For CsAuSe (Cmcm), the aim is a density of 5.56 g/cm³ within 0.01 g/cm³, reached by varying the strain along [100] under uniaxial stress. The runs use PBE in VASP. Runs can be carried out at 0, +1.2, +2.4 and +3.6 %, and at no other setting.

A first calculation at 0 % yields 5.72 g/cm³. The value obtained so far is too high. Since stretching a crystal usually lowers its density, the next run uses +1.2 %, which gives 5.67 g/cm³.

By a linear estimate through the last two points, the target lies at about +3.8 %. The next run therefore uses +3.6 % and gives 5.56 g/cm³. With the result inside the tolerance, the search is complete after three runs.